Defect formation energy among indium vacancies in crystals that contain phosphorus

The task is to find, among 15 indium vacancies in crystals that contain phosphorus, one with a defect formation energy of 3.282 eV, within 0.100 eV. Candidates are calculated one by one with PET-OMat-S in UPET.

For each candidate, the outward shift of the neighbours is known from earlier calculations. The table shows these values.

```
candidate    crystal structure                                                                                       defect  mean outward shift of neighbours (Å)
In6SbAs2P3               P-4m2                                                   In vacancy (site 3 of 3), cell of 23 atoms                                -0.172
Al3In3P2N4                P3m1                                                   In vacancy (site 2 of 3), cell of 35 atoms                                -0.407
Ga2In2AsP3                 R3m                                                   In vacancy (next to 4 P), cell of 31 atoms                                -0.202
Ga2In5P7                  Imm2                                                   In vacancy (site 3 of 3), cell of 27 atoms                                -0.478
Al3InP4                  P-43m                                                                 In vacancy, cell of 31 atoms                                -0.162
In4Sb3P                   Pmm2                                                  In vacancy (next to 4 Sb), cell of 31 atoms                                -0.498
Ga2In3As2P3                R3m                                                   In vacancy (next to 4 P), cell of 29 atoms                                -0.195
In3SbP2                   P3m1  In vacancy (next to 3 P and 1 Sb), +2% biaxial strain in the (0001) plane, cell of 23 atoms                                -0.684
AlIn2AsP2                 P3m1                                          In vacancy (next to 1 As and 3 P), cell of 23 atoms                                -0.215
Al2In2P3N                 P3m1                                           In vacancy (next to 3 N and 1 P), cell of 31 atoms                                 0.260
GaIn3As3P                 Pmm2                                                  In vacancy (next to 4 As), cell of 31 atoms                                -0.409
GaInAsP                   P3m1                                                  In vacancy (next to 4 As), cell of 31 atoms                                -0.369
GaIn4As2P3                  Cm                                          In vacancy (next to 3 As and 1 P), cell of 29 atoms                                -0.324
In6AsP5                   C222                                                   In vacancy (next to 4 P), cell of 23 atoms                                -0.064
GaIn3P4                    R3m                                                   In vacancy (site 2 of 3), cell of 31 atoms                                -0.132
```

The choice is guided by earlier results. For indium vacancies in crystals that contain phosphorus, a larger outward shift of the neighbours mostly means a higher defect formation energy. We start with the In vacancy in GaIn3P4, which gives 3.929 eV. Too high. Next comes the In vacancy in AlIn2AsP2, whose outward shift of the neighbours is smaller at -0.215 Å. Its result is 3.562 eV. A linear estimate from the last two results points to an outward shift of the neighbours of about -0.278 Å. The closest candidate left is the In vacancy in GaIn4As2P3, with -0.324 Å. Its result is 3.252 eV. This is within the tolerance. The search is complete.